The aim was to find which of 10 crystals of space group Pnnm has a minimum direct gap of 1.13 eV, within 0.07 eV. Candidates were calculated one after another using G0W0@PBEsol in VASP 6.6.1. Structural relaxation was carried out earlier with a separate method, PBEsol. The candidates and their known mean atomic mass are listed below.

\begin{tabular}{lr}
\hline
candidate & mean atomic mass (u) \\
\hline
SiC & 20.0 \\
FeAs2 & 68.6 \\
FeSe2 & 71.3 \\
CaCl2 & 37.0 \\
OsSe2 & 116.1 \\
FeP2 & 39.3 \\
RuP2 & 54.3 \\
InS & 73.4 \\
OsP2 & 84.1 \\
RuSe2 & 86.3 \\
\hline
\end{tabular}

The search is guided by a trend seen in earlier results for crystals of space group Pnnm. In these, a higher mean atomic mass is mostly accompanied by a smaller minimum direct gap.

CaCl2 was calculated first and gave a minimum direct gap of 8.43 eV. With the result above the target, we turned to RuSe2, whose mean atomic mass of 86.3 u is higher. It yielded 1.09 eV. It is therefore the crystal that was looked for. The search required two runs.